Target: a band gap of 2.126 eV, within 0.060 eV. Candidates: 10 crystals that contain gallium. Method: PBE+D3(BJ) in GPAW 26.7.0, one candidate at a time. Structure relaxation was done with PBE prior to the calculations listed here.

Known mean atomic mass of each candidate:

```
candidate          mean atomic mass (u)
CaGa5 (F-43m)                     64.78
Al2Ga4As3P3 (Cm)                  54.21
GaIn2SbAs2 (Imm2)                 95.16
AlGaSe3 (R-3)                     66.72
Ga2O3 (Pbcn)                      37.49
AlGa2InSb4 (P1)                   96.04
Al2GaInP4 (Cm)                    45.30
GaIn2BiO6 (R3)                    60.43
GaAgO2 (P6_3/mmc)                 52.40
Ga3SbAsP (P3m1)                   72.80
```

Earlier results for crystals that contain gallium show that those with a higher mean atomic mass mostly have a smaller band gap. This guides the choice.

First we calculate Al2GaInP4. The band gap is 1.572 eV. Below the target, so we move to a lower mean atomic mass. Ga2O3 has 37.49 u and gives 2.130 eV. The search is complete. This is the crystal it was looking for.